**Control of the strain normal to the plane of Pb2SeSO6 (Pm) by biaxial strain in the (010) plane**

We sought the biaxial strain in the (010) plane at which the strain normal to the plane of Pb2SeSO6 (Pm) reaches 1.469 %, within 0.100 %, using PBEsol calculations in Quantum ESPRESSO. Only the settings -2, -1, +1 and +2 % can be computed.

The starting point was -1 %, which gave 0.721 %. So far the result is too low. It is known that a crystal that is stretched in a plane usually gets thinner across it. The search therefore moves to -2 %. There the value is 1.511 %. This meets the tolerance. In total, the search required two runs.